**Tuning the mean nearest-neighbour distance of InBiS3 (R3m) by share of S replaced by Te**

At what share of S replaced by Te would the mean nearest-neighbour distance of InBiS3 (R3m) reach 2.92 Å, within 0.02 Å? Calculations with rVV10 in the unnamed code were used to find out. Only a fixed set of settings was available for the simulations: 0, 33.3, 50, 83.3 and 100 %.

A first calculation at 100 % yielded 3.03 Å. Since the first run, at one end of the settings, had landed too high, the remaining candidates all lay on one side of it. The calculation at 50 % followed and returned 2.81 Å. The last two runs, joined by a straight line, pointed to roughly 75 %. At 83.3 %, the closest setting on offer, the result was 2.93 Å. That settled it. The result lay within the tolerance, and three runs had been enough.